## Biaxial strain in the (010) plane and the strain normal to the plane of ZnCdSeS (Cm)

The question addressed here is at which biaxial strain in the (010) plane the strain normal to the plane of ZnCdSeS (Cm) comes to -0.975 % within 0.200 %. Calculations with Stillinger-Weber in LAMMPS 22 Jul 2025 provide the answer. Runs can be carried out at -3, -1.5, +1.5 and +3 %, and at no other setting.

Starting at -3 %, the calculation returns 2.242 %.
It is known that a crystal that is stretched in a plane usually gets thinner across it. As the result so far is too high, the search moves to -1.5 %, where the value is 1.084 %.
A linear estimate from the last two results places the target near +1.2 %. The closest setting available, +1.5 %, yields -1.063 %.
With the result inside the tolerance, the search is complete after three runs.

The table below collects the runs described above in chronological order.

```
strain (%)  normal strain (%)
-3                      2.242
-1.5                    1.084
1.5                    -1.063
```